### Search among crystals of three elements for a target maximum zone-centre phonon frequency without LO shift

The search covers 10 crystals of three elements, with a target maximum zone-centre phonon frequency without LO shift of 144.20 cm⁻¹ and a tolerance of 30.00 cm⁻¹. Calculations are made with WC in SIESTA, one candidate at a time.

Earlier calculations give the following values of mean nearest-neighbour distance for the candidates.

```
candidate  structure  mean nearest-neighbour distance (Å)
HfTiB4        P6/mmm                                2.000
NaAgO         P4/mmm                                2.164
PtAs2O6        P-31m                                1.951
NaAuSe        P4/nmm                                2.875
Ti2CdPb         Pmmm                                2.933
Al2NiAg         R-3m                                2.557
YZn3C2        P6/mmm                                2.351
KBaI3           Pnma                                3.396
Zn3CdO4         Amm2                                1.975
TaAlO4          Cmmm                                1.945
```

In choosing among the candidates, use is made of the observation that, for crystals of three elements, a larger mean nearest-neighbour distance mostly goes with a lower maximum zone-centre phonon frequency without LO shift.

The first candidate is PtAs2O6, with a maximum zone-centre phonon frequency without LO shift of 532.30 cm⁻¹.

This is too high, so a crystal with a larger mean nearest-neighbour distance is taken next: Al2NiAg, with 2.557 Å. It gives 327.70 cm⁻¹.

From a straight line through the two latest results, a mean nearest-neighbour distance of about 3.101 Å is expected. Of the remaining crystals, Ti2CdPb (2.933 Å) is nearest, giving 230.07 cm⁻¹.

A linear estimate from the last two results places the target near a mean nearest-neighbour distance of 3.264 Å. The closest remaining candidate, KBaI3 at 3.396 Å, yields 126.62 cm⁻¹.

With four runs made in total, this crystal is identified as the one sought.